Choice of biaxial strain in the (0001) plane for a required band gap in Si5GeN8 (R-3m)

For Si5GeN8 (R-3m), which biaxial strain in the (0001) plane gives a band gap of 2.027 eV within 0.020 eV? Calculations with PBE in Quantum ESPRESSO 7.5 answer this. Runs are possible at 0, +0.8, +1.6 and +2.4 % only.

The first run is at +1.6 %. It gives 2.155 eV. Too high, and one point cannot show the trend. Second run at +0.8 %: 2.288 eV. A linear estimate puts the target near +2.37 %. The run at +2.4 %, the nearest available, gives 2.014 eV. The target was 2.027 eV. This result is within the tolerance, so the search stops.